The aim is to find, among 11 crystals that contain boron, one whose Young's modulus equals 225 GPa within 10 GPa. Candidates are calculated one at a time with PET-OMat-S, using UPET 0.3.1.

Earlier calculations provide the formation energy of each candidate, listed as follows.

```
candidate      structure  formation energy (eV/atom)
AlInB2Sb4             Cm                        0.37
YPt4B             P6/mmm                       −0.79
B4As2PN            P-42m                        0.00
MnFe3B2             Fmm2                       −0.31
Sc3CoB2C2           Imm2                       −0.41
B4SbAs2P           P-42m                        0.07
Al2InB3Sb3As3         Cm                        0.29
Fe2CoPdB4             Pm                       −0.22
CoPd3B4               Pm                       −0.05
Cr6SiSnB             P-6                       −0.01
Al3GaB2N6           P31m                       −1.03
```

For crystals that contain boron, earlier results indicate that the Young's modulus is mostly lower where the formation energy is higher. This trend guides the search.

The calculation begins with Al2InB3Sb3As3 and yields 80 GPa.

The value is too low. We therefore turn to Sc3CoB2C2, whose formation energy is lower at −0.41 eV/atom, and obtain 218 GPa.

It is the crystal that was looked for, and the search ends here.